# Screening crystals that contain magnesium to match a target maximum zone-centre phonon frequency without LO shift

In this example we had 15 crystals that contain magnesium and wanted to find one with a maximum zone-centre phonon frequency without LO shift of 526 cm⁻¹, within 10 cm⁻¹. We calculated the maximum zone-centre phonon frequency without LO shift with PET-OMat-S in UPET, one candidate at a time.

The following table shows the bulk modulus for each candidate, taken from earlier calculations.

\begin{tabular}{lr}
\hline
candidate & bulk modulus (GPa) \\
\hline
Mg14ZnIn (Amm2) & 34.34 \\
YMgAuPb (F-43m) & 66.43 \\
Mg4CdS5 (P3m1) & 54.09 \\
Mg5TeSe2S2 (R3m) & 44.37 \\
MgMn6Ga3As3 (P-6m2) & 120.27 \\
MgPb2S3 (P-3m1) & 57.23 \\
MgMn2Se3 (Cmcm) & 44.38 \\
MgHgTe2 (I-42d) & 34.71 \\
MgCu4O5 (I-4m2) & 129.89 \\
Mg3Zn2CdS6 (P3m1) & 57.83 \\
Mg3Zn3Cd2Se8 (Cmm2) & 48.46 \\
MgZn2Hg3Te6 (P3m1) & 35.50 \\
Mg2Pb3Se2S3 (R3m) & 53.48 \\
MgCd3SeS3 (R3m) & 50.73 \\
MgZnW2O8 (P2) & 136.11 \\
\hline
\end{tabular}

We used a trend seen in earlier results for crystals that contain magnesium: those with a higher bulk modulus mostly had a higher maximum zone-centre phonon frequency without LO shift. This guided which candidate we picked.

Our first calculation was for MgMn6Ga3As3, which gave 323 cm⁻¹.

Too low. We moved to a crystal with a higher bulk modulus and chose MgZnW2O8, at 136.11 GPa. Its result was 853 cm⁻¹.

Using a linear estimate from the last two results, we expected the target at a bulk modulus of about 126.34 GPa. Among the remaining candidates, MgCu4O5 was nearest, at 129.89 GPa. It gave 528 cm⁻¹.

This crystal met the target of 526 cm⁻¹ within the tolerance, so we stopped.